### Target density of states near the Fermi level: a search among crystals that contain cobalt

The aim is to find, among 11 crystals that contain cobalt, one with a density of states near the Fermi level of 1.13 states/eV per atom within 0.03 states/eV per atom. Candidates are calculated one by one using PBEsol in SIESTA. All structures were first relaxed with PBE and then used unchanged in the calculations. Below, the candidates are listed together with their mean atomic mass, which is known beforehand.

```
candidate,mean atomic mass (u)
NbCo6Mo (P4/mmm),67.8
Fe5Co3Pt2 (P4/mmm),84.6
Fe3Co2Ni (P4/mmm),57.3
Fe3CoNi2 (P4/mmm),57.3
CoNiSi2 (Pmn2_1),43.4
Co2PdPt (Pmmm),104.8
La2CoSnO6 (Fm-3m),55.1
Co3Ni3RuGe (R3),65.8
CoNiCu (Imm2),60.4
CoRu2Mo (P-6m2),89.3
CoNiMo2 (Pmmm),77.4
```

Earlier results for crystals that contain cobalt show that those with a higher mean atomic mass mostly have a higher density of states near the Fermi level, and this guides the choice of the next candidate. First, CoNiMo2 is calculated, giving 0.83 states/eV per atom. Since the value is too low, CoRu2Mo is tried next because of its higher mean atomic mass of 89.3 u. Its result is 1.14 states/eV per atom. That matches the target within the tolerance, and the search stops.